Our question is this: which biaxial strain in the (001) plane brings the mean nearest-neighbour distance of NbVO5 (Cm) to 1.7578 Å, to within 0.0010 Å? To find out, we run calculations with PBEsol in VASP 6.6.1. One practical point before we go on: calculations can be done only at -1.6, -0.8, 0, +0.8 and +1.6 %.

We start at 0 % and get 1.7695 Å. Our result is too high, so we need to move the setting. We know that stretching a crystal usually moves its atoms apart. That points us to -1.6 %, which gives 1.7576 Å. That is close enough to the target of 1.7578 Å, so the search stops here after two runs. An interpolation between the runs puts the exact value of 1.7578 Å at about -1.573 %.